Screening crystals that contain aluminium for a target band gap

Our goal is a crystal with a band gap of 2.669 eV, within 0.100 eV, among 12 crystals that contain aluminium. With LDA in CP2K, we calculate one candidate at a time until we find one.

Before starting, we gather the mean nearest-neighbour distance of each candidate from earlier calculations in the following table.

| candidate | mean nearest-neighbour distance (Å) |
|---|---|
| Al3Ga5Te2Se2S4 (P1) | 2.35 |
| ScAlInN3 (P2_1) | 1.95 |
| Ti2AlC (P6_3/mmc) | 2.26 |
| Al3Ga2As5 (C2) | 2.44 |
| ScAl2InO6 (P-3m1) | 1.90 |
| Al4GaIn3As8 (Amm2) | 2.47 |
| AlGa3O6 (Cm) | 1.85 |
| Al3InBAs5 (R3m) | 2.35 |
| AlSe (P-6m2) | 2.43 |
| Al8Se7S (Pm) | 2.41 |
| LaAlHg2 (Heusler) | 3.11 |
| Al2InSb3 (P3m1) | 2.66 |

Among crystals that contain aluminium, earlier results show that the band gap is mostly smaller when the mean nearest-neighbour distance is larger, which gives us a sensible order in which to test the candidates. The first candidate is LaAlHg2, and the calculation gives 0.000 eV. Because the value is below the target, we look for a smaller mean nearest-neighbour distance and take Ti2AlC (2.26 Å). Its result is 0.000 eV. Too low. A crystal with a smaller mean nearest-neighbour distance should bring us closer, so we try AlGa3O6 with 1.85 Å, which gives 2.686 eV. This matches the target of 2.669 eV, so the search stops after three runs.